The question to be answered is which of 15 crystals that contain tungsten has a density of states near the Fermi level of 0.388 states/eV per atom, within 0.020 states/eV per atom. The density of states near the Fermi level is calculated for one candidate at a time with PBE in VASP. The mean nearest-neighbour distance of each candidate is known from earlier calculations and is listed in the table below.

```
candidate  structure  mean nearest-neighbour distance (Å)
Nb2CrWN2        P4mm                                2.121
W7Mo           P-4m2                                2.612
AgW        CsCl type                                2.786
WSiAs         P4/nmm                                2.580
Ti3WCN3         P3m1                                2.136
MnWB8           P2/m                                1.834
Nb2V2WMo        C2/m                                2.725
TiAlWC        P6_3mc                                2.281
TaWC2           R-3m                                2.209
WMo4As3P2         Cm                                2.486
ZrW2C3         P-3m1                                2.212
TiW2CN2        P-6m2                                2.174
TiW4            I4/m                                2.741
HfW3Si3Ge         Pm                                2.546
MnFeW4B4        P4/m                                2.137
```

Among crystals that contain tungsten, a larger mean nearest-neighbour distance has mostly been found to go with a higher density of states near the Fermi level. The choice of candidates is guided accordingly.

1. A first calculation is made for TiW2CN2, giving 0.249 states/eV per atom.
2. This is too low, so a crystal with a larger mean nearest-neighbour distance is taken next: TiAlWC, whose mean nearest-neighbour distance is 2.281 Å. It gives 0.438 states/eV per atom.
3. The linear estimate from the last two results is a mean nearest-neighbour distance of about 2.253 Å. Since ZrW2C3, at 2.212 Å, is the closest candidate remaining, it is calculated next, giving 0.462 states/eV per atom.
4. The rule of thumb is not followed by ZrW2C3, whose result lies further from the target. Factors other than the mean nearest-neighbour distance must therefore play a part, and the search is continued. A value above the target calls for a crystal with a smaller mean nearest-neighbour distance. The choice falls on TaWC2 (2.209 Å), which yields 0.388 states/eV per atom.

The search is concluded here, as this crystal gives the required value.